PBE calculations in ABINIT are run on 10 crystals that contain aluminium, one at a time, until one shows an effective hole mass of 0.34 mₑ within 0.03 mₑ.

Earlier calculations give the band gap of each candidate:

| candidate | structure | band gap (eV) |
|---|---|---|
| Al3GaO6 | Pm | 3.2 |
| Sc3AlN4 | Cmmm | 0.3 |
| YScAlInN4 | Cm | 1.5 |
| YSc2AlN4 | Cm | 0.5 |
| InAlN2 | P-4m2 | 1.1 |
| AlAgSeS | Cc | 1.5 |
| Y2Al5BN8 | P3m1 | 1.5 |
| AlGa3As2P2 | R3m | 1.0 |
| Li2Al2SiGe3O12 | P1 | 3.6 |
| Al3As2P | I-4m2 | 1.5 |

Among crystals that contain aluminium, a larger band gap has mostly gone with a larger effective hole mass in earlier results, and the search uses this. The search starts with Al3GaO6, which yields 0.78 mₑ. The result lies above the target. A crystal with a smaller band gap comes next, YScAlInN4 (1.5 eV), and gives 0.64 mₑ. The last result is above the target, so InAlN2 follows, whose band gap of 1.1 eV is smaller. It yields 0.33 mₑ. This is the crystal the search was looking for. It took three runs.